Target surface energy in films with (11-20) faces

We search 9 films with (11-20) faces for a surface energy of 0.8 J/m², within 0.1 J/m². One candidate is calculated at a time, with PET-OMat-S in UPET. Earlier calculations provide the mean nearest-neighbour distance for all candidates, as listed here.

| candidate | crystal structure | film | mean nearest-neighbour distance (Å) |
|---|---|---|---|
| NaCoO2(11-20) | P6_3/mmc | 4.4 Å | 1.944 |
| VN(11-20) | wurtzite | 4.5 Å | 1.873 |
| TiAl2W3C2(11-20) | P3m1 | 6.0 Å | 2.203 |
| AlInBi2(11-20) | R-3m | 4.3 Å | 2.847 |
| TiSiC2(11-20) | P3m1 | 8.0 Å | 1.899 |
| ZnNiSn2(11-20) | P-3m1 | 8.3 Å | 2.551 |
| KGdO2(11-20) | R-3m | 7.0 Å | 2.322 |
| AlInBiSb(11-20) | R3m | 9.2 Å | 2.760 |
| Ga2BiAs(11-20) | R3m | 6.4 Å | 2.565 |

The choice follows a trend seen in earlier results for films with (11-20) faces. When the mean nearest-neighbour distance is larger, the surface energy is mostly lower.

1. The first candidate is AlInBi2(11-20). Its surface energy comes out as 0.3 J/m².
2. Too low. We pick a candidate with a smaller mean nearest-neighbour distance, Ga2BiAs(11-20) (2.565 Å). The result is 0.3 J/m².
3. This falls short. The next candidate, KGdO2(11-20), has a smaller mean nearest-neighbour distance of 2.322 Å. Its result is 0.9 J/m².

This is the crystal the search looked for.